At which strain along [001] under uniaxial stress does the maximum zone-centre phonon frequency without LO shift of CdO (rock salt) reach 281.4 cm⁻¹, within 0.9 cm⁻¹? We answer this with PET-OMAD-S calculations in UPET. Runs are restricted to 0, +0.75, +1.5 and +2.25 %, and no other settings can be requested.

At 0 %, the calculation gives 263.9 cm⁻¹. +1.5 % is tried next and gives 275.9 cm⁻¹. It was the only direction left, because the first run used an extreme setting and its value was too low. A straight line through the two latest runs hits the target near +2.19 %, so the next run is at +2.25 %. It gives 281.4 cm⁻¹. The result lies within the tolerance, and the search ends after three runs.